The task is to find the strain along [100] under uniaxial stress that brings the effective hole mass of Li4YTaO6 (C2) to 1.70 mₑ within 0.01 mₑ. I use PBE in CP2K for each run. The geometries come from a prior relaxation with PBEsol. I can only carry out calculations at 0, +0.8, +1.6 and +2.4 % and at no other setting.

Starting at 0 %, I get 1.79 mₑ.

Starting from the extreme setting gave a value that is too high, so I move inward to +0.8 %. The result is 1.74 mₑ.

I draw a straight line through the last two results. It meets the target near +1.44 %, so I run at +1.6 %, the closest setting, and get 1.70 mₑ.

The result lies within the tolerance, and I end the search.